Calculations with TPSS in VASP were used to determine the pressure for which SiO2 (P6_222) reaches a minimum direct gap of 6.138 eV, within 0.010 eV. The available runs are restricted to 0, 2.5, 5 and 10 GPa, and intermediate settings were not computed.

At 10 GPa, the starting point, the result is 6.343 eV. With the first run at an extreme setting giving too high a value, there was only one way to go, and 2.5 GPa was run next, giving 6.218 eV. By a linear estimate from the last two results the target lies near -2.3 GPa, so the next run was at 0 GPa, the closest available, giving 6.143 eV. With this the target of 6.138 eV is met within the tolerance, and the search is complete.